We look for the biaxial strain in the (0001) plane at which MgCdSn2O6 (R3) has a density of 6.205 g/cm³. A difference of 0.010 g/cm³ is allowed. The runs use PBE in VASP. The choice is limited to -2, -1, 0, +1 and +2 %. A run at a setting in between is not possible.

The first setting is +1 %. It gives 6.132 g/cm³.

From physics we know that stretching a crystal usually lowers its density. The current value is too low, so we move to -1 %. The result is 6.278 g/cm³.

The linear estimate from the last two runs is about 0.0 %. The closest setting we can use is 0 %. There the result is 6.205 g/cm³.

This is close enough to 6.205 g/cm³. The search ends after three runs.